Goal: find which of 11 point defects in crystals that contain nitrogen has a change in volume per atom of 0.881 %, within 0.200 %. We calculate the change in volume per atom one candidate at a time with PET-MAD-S 1.6 in UPET. The distances to the site's neighbours of the candidates come from earlier calculations and are listed below.

| candidate | crystal structure | defect | mean distance to neighbours (Å) |
|---|---|---|---|
| W3Mo5N8 | P3m1 | 4.17% O | 2.2325 |
| NbW2C2N | P3m1 | O-doped, cell of 24 atoms | 2.2496 |
| AlGa2As2N | I-4m2 | Zn-doped, cell of 30 atoms | 2.1979 |
| YSc2Al2N5 | R3m | 6.67% C | 2.2962 |
| Sn3P2N2 | P2_1/m | Se-doped, cell of 28 atoms | 2.8758 |
| HfTi4N5 | R-3m | 5% O | 2.2637 |
| Hf2TiN3 | I4/mmm | Nb-doped, cell of 30 atoms | 2.2585 |
| Y2Sc2AlN5 | R3m | Ba-doped, cell of 30 atoms | 2.9487 |
| Hf5C2N3 | R-3m | 16.7% Si | 2.4686 |
| ZrTi3Nb2N6 | P4/mmm | 16.7% C | 2.1492 |
| Zr4Ti4N5 | P-4m2 | 10% C | 2.2107 |

Earlier results for point defects in crystals that contain nitrogen show that those with a larger distance to the site's neighbours mostly have a larger change in volume per atom. This guides the choice of candidates.

Starting candidate Hf5C2N3 with 16.7% Si. Result: 3.615 %. Too high. We pick Zr4Ti4N5 with 10% C with a smaller distance to the site's neighbours of 2.2107 Å and obtain 0.744 %. That settles it. This crystal is the one sought, found after two runs.